I wanted to find the pressure at which Ge4Te2SeS (C2/m) had a lattice parameter c of 6.8623 Å, to within 0.0050 Å, and ran LDA calculations in VASP to find it. Runs were possible at 0, 1, 2 and 3 GPa and at no other settings.

Starting at 0 GPa, I got 6.9252 Å. The result so far was too high, and pressure usually shortens the lattice parameters. That pointed to 1 GPa as the next setting, which gave 6.8920 Å.

The last two runs, joined by a straight line, pointed to about 1.9 GPa. The closest setting I could use was 2 GPa, and it gave 6.8610 Å. That matched the target of 6.8623 Å within the tolerance, so I stopped.

All runs mentioned so far are collected below in the order they were carried out.

| pressure (GPa) | c (Å) |
|---|---|
| 0 | 6.9252 |
| 1 | 6.8920 |
| 2 | 6.8610 |